Selection by minimum direct gap within crystals of three elements

This section reports on a search among 12 crystals of three elements for one with a minimum direct gap of 7.987 eV, with a tolerance of 0.300 eV. Each candidate is calculated in turn with HSEsol in the unnamed code. Structural relaxation had been carried out in advance with r2SCAN, and the resulting geometries were used as given.

The known values of mean atomic mass for the candidates are collected in the table below.

| candidate | structure | mean atomic mass (u) |
|---|---|---|
| Si2CO6 | C222 | 18.2 |
| LiNbO3 | C2/c | 29.6 |
| YAlN2 | C2/m | 36.0 |
| GaIn5N6 | P31m | 60.7 |
| In3As2P | P3m1 | 87.5 |
| Si3Sn9O16 | C222 | 50.3 |
| Ca3Ta2O8 | R-3m | 46.9 |
| H4NF | P6_3mc | 6.2 |
| SrAgAs | P6_3/mmc | 90.1 |
| ZnSnAs2 | P-4m2 | 83.5 |
| MgTiO3 | R-3 | 24.0 |
| VCu3O4 | I-42m | 38.2 |

The choice among the candidates draws on earlier results for crystals of three elements, in which those with a higher mean atomic mass mostly have a smaller minimum direct gap. The search started from Si3Sn9O16, for which the calculated minimum direct gap is 1.951 eV. As the value is too low, the search moved to a lower mean atomic mass, taking Si2CO6 (18.2 u). The outcome was 7.995 eV. As this agrees with the target of 7.987 eV, the crystal in question is the one sought, found after two runs.